The search covers 11 crystals of space group P3m1. Target: a volume per atom of 10.71 Å³, within 0.70 Å³. Each run is one LDA calculation in CP2K for one candidate. The mean atomic mass is already known for each candidate. The table lists it.

| candidate | mean atomic mass (u) |
|---|---|
| Cd3HgTe2SeS | 113.0 |
| Al3Sb2As | 66.6 |
| MgCoO2 | 28.8 |
| Sc2AlB3N6 | 19.4 |
| Mo2TeSe3 | 92.7 |
| Zn4TeSe3 | 78.3 |
| InAgAsCl | 83.3 |
| HgPbTeS | 141.9 |
| GeSn4C3 | 72.9 |
| Al2SbAs | 62.7 |
| Cd5HgS6 | 79.6 |

We use a trend from earlier results. In crystals of space group P3m1, the volume per atom is mostly larger when the mean atomic mass is higher.

For Al3Sb2As, the first candidate, the volume per atom is 26.32 Å³.

This is too high. So the next crystal should have a lower mean atomic mass. We take Sc2AlB3N6, with mean atomic mass 19.4 u. It gives 10.26 Å³.

That matches the target. The search stops here.